We ask at which pressure the lattice parameter a of La2ScAlO6 (P4/mmm) reaches 3.9341 Å, within 0.0020 Å, and answer with MACE-MPA-0 calculations in MACE. The answer has to come from a fixed set of settings, because runs are possible only at 0, 2, 4 and 6 GPa.

We start with 0 GPa and obtain 3.9644 Å. The last value is too high, and pressure usually shortens the lattice parameters. So we step to 2 GPa, where the calculation returns 3.9496 Å. A straight line through the last two runs reaches the target at about 4.1 GPa. The nearest available setting is 4 GPa, which gives 3.9355 Å. With this value inside the tolerance, the search is complete after three runs.